**A wanted Debye temperature among crystals that contain gold**

Here 8 crystals that contain gold are searched for a Debye temperature of 65.4 K, within 4.0 K. PET-MAD-S 1.6 runs in UPET 0.3.1 take them one after another. Known from earlier calculations, the mean nearest-neighbour distance values of the candidates are as follows.

```
candidate,mean nearest-neighbour distance (Å)
Cu3Au (Cu3Au type),2.65
K6Au2Si5Ge3 (Pm),2.77
Cu3AuPd2Sn6 (R3),2.62
In3Au7Sn2Bi3 (P3m1),2.85
CuAu3Si4 (P2/m),2.48
Rb2LiAu3 (P-3m1),3.05
InCu2Au (P4/mmm),2.76
InAg2Au (P-3m1),2.89
```

Among crystals that contain gold, those with a larger mean nearest-neighbour distance mostly have a lower Debye temperature, according to earlier results. The choice follows that.

First up: CuAu3Si4. Result: 227.7 K. To bring the value down, the next candidate has a larger mean nearest-neighbour distance: In3Au7Sn2Bi3 (2.85 Å). It returns 62.8 K. With this result, the crystal sought is identified.